## Which of the crystals of space group Amm2 that contain beryllium meets the lattice parameter a requirement

We look for a crystal with a lattice parameter a of 4.0214 Å, within 0.0600 Å, among 11 crystals of space group Amm2 that contain beryllium. Candidates are calculated one at a time with PBE, using VASP.

Each candidate's mean atomic mass is already available and is shown in the table below.

```
candidate    mean atomic mass (u)
MgBe3O4                     14.42
ZnBe3O4                     19.55
BeHg2                      136.73
Be3CdO4                     25.43
BeCd2                       77.94
La2Be3As2P2                 57.41
Be3CoO4                     18.75
Be3CuO4                     19.32
Zn2Be                       46.59
Be3HgO4                     36.45
La2Be3As3P                  62.29
```

Since earlier results for crystals of space group Amm2 that contain beryllium mostly pair a higher mean atomic mass with a larger lattice parameter a, the mean atomic mass of each candidate serves as a guide to its lattice parameter a.

We start with Be3CdO4, which gives 2.8230 Å. This is too low, so the next candidate has a higher mean atomic mass: BeCd2, whose mean atomic mass is 77.94 u. It gives 4.2059 Å. A linear estimate puts the target at a mean atomic mass of about 70.93 u. Of the remaining crystals, La2Be3As3P comes closest with 62.29 u, and its calculation gives 4.2569 Å. Contrary to the rule of thumb, La2Be3As3P moved the result further from the target. This shows that the mean atomic mass is not all that matters. We continue. Since the value is too high, the next choice is La2Be3As2P2, with a lower mean atomic mass of 57.41 u. The result is 4.2256 Å. Since the value is too high, the next choice is Zn2Be, with a lower mean atomic mass of 46.59 u. The result is 4.0429 Å. With this result, the search for a crystal near 4.0214 Å is complete.